## The pressure at which Ga2InAsP2 (P3m1) reaches a given lattice parameter a

For Ga2InAsP2 (P3m1), which pressure gives a lattice parameter a of 3.918 Å, within 0.005 Å? Each run is an MS2 calculation in GPAW. The calculations can be done at 0, 2, 4 and 6 GPa and at no other setting.

First run: 0 GPa, giving 4.013 Å. Because pressure usually shortens the lattice parameters and the current value is too high, the next setting to try is 4 GPa. This yields 3.947 Å. By a linear estimate the target lies near 5.8 GPa. The nearest setting available is 6 GPa. Result: 3.919 Å. That meets the tolerance, and the search stops after three runs.